Goal: find which of 15 point defects in crystals that contain antimony has a change in volume per atom of 1.454 %, within 0.100 %. Candidates are calculated one at a time with PET-MAD-S 1.6 in UPET 0.3.1.

The table lists the distance to the site's neighbours of each candidate as obtained in earlier calculations.

```
candidate    crystal structure                                          defect  mean distance to neighbours (Å)
Al4BSbAs4                   Cm                                          25% Zn                             2.45
Cu2BiSb                  P-6m2  25% Cd, −2% biaxial strain in the (0001) plane                             2.74
Ga4Sb3P                  P-43m                                        16.7% Sn                             2.59
SrCuSb                P6_3/mmc                      Ge-doped, cell of 24 atoms                             2.43
B4SbAs3                     Cm                                        16.7% Si                             2.05
GaB3SbAs3                 Pmm2                      Sn-doped, cell of 32 atoms                             2.61
Ag3Sb                     Pmm2                                        8.33% Cd                             3.06
Ga3InSb4                 P-43m                      Cd-doped, cell of 32 atoms                             2.78
AlGa2InSb4                P3m1                      Ge-doped, cell of 32 atoms                             2.49
Hf6NiSb2                 P-62m                      Cd-doped, cell of 27 atoms                             2.99
PtSb2                     Pa-3                      Ga-doped, cell of 24 atoms                             2.79
AlGa3In2Sb6                 Cm                      Te-doped, cell of 24 atoms                             2.84
AlGa4Sb5                   R3m                      Se-doped, cell of 30 atoms                             2.64
InCdSbS                    R3m                      Cu-doped, cell of 28 atoms                             2.47
Ga3In3SbAs5                 Pm                      Zn-doped, cell of 24 atoms                             2.47
```

Earlier results for point defects in crystals that contain antimony show that those with a larger distance to the site's neighbours mostly have a larger change in volume per atom. This guides the choice.

We start with Zn-doped Ga3In3SbAs5. Its change in volume per atom comes out as −0.642 %. The result is below the target, so the next candidate has a larger distance to the site's neighbours. Cu2BiSb with 25% Cd, at 2.74 Å, gives −1.666 %. Contrary to the rule of thumb, Cu2BiSb with 25% Cd moved the result away from the target. Distance to the site's neighbours alone does not decide it, and we go on. Since the value is too low, we pick Ag3Sb with 8.33% Cd, whose distance to the site's neighbours is larger at 3.06 Å. The result is 1.512 %. This is the crystal that was looked for, and the search ends.